We go through 10 crystals of space group Pm that contain carbon one at a time, computing the lattice parameter a with r2SCAN in GPAW 26.7.0, until one lands within 0.08 Å of 6.02 Å. The mean atomic mass is already known for every candidate:

| candidate | mean atomic mass (u) |
|---|---|
| Si2Ge3Pb2C | 87.6 |
| NbW2CN2 | 83.4 |
| Si3SnPbC3 | 55.8 |
| Ge5Sn2C5 | 55.1 |
| Si3GeC2N8 | 20.9 |
| Si7C | 26.1 |
| Si2Ge5C5 | 39.9 |
| Ta2NbCN2 | 82.5 |
| NbWCN | 75.7 |
| TiTaNbC3 | 59.6 |

Earlier results for crystals of space group Pm that contain carbon show that those with a higher mean atomic mass mostly have a smaller lattice parameter a. This guides the choice of candidates.

Ta2NbCN2 goes first, with a lattice parameter a of 5.20 Å.

Too low. We pick TiTaNbC3 with a lower mean atomic mass of 59.6 u and obtain 5.42 Å.

We need a higher value and turn to Si2Ge5C5, with a lower mean atomic mass of 39.9 u. It returns 5.86 Å.

From the last two results, a straight line places the target at a mean atomic mass of about 32.7 u. Si7C, with 26.1 u, lies closest and yields 6.04 Å.

This crystal is the one the search looks for, so it stops here.